Goal: find the pressure at which In4SiO8 (C2/m) has a density of 6.30 g/cm³, give or take 0.02 g/cm³. Method: r2SCAN in VASP. For this check, the available settings are 0, 1.5, 3 and 4.5 GPa, so the answer has to come from one of those.

Run 1 at 1.5 GPa comes out at 6.18 g/cm³.

Pressure raises the density. Given that the value is too low, 3 GPa is the sensible next setting, and it gives 6.30 g/cm³. Good enough. The search ends here, after two runs in total.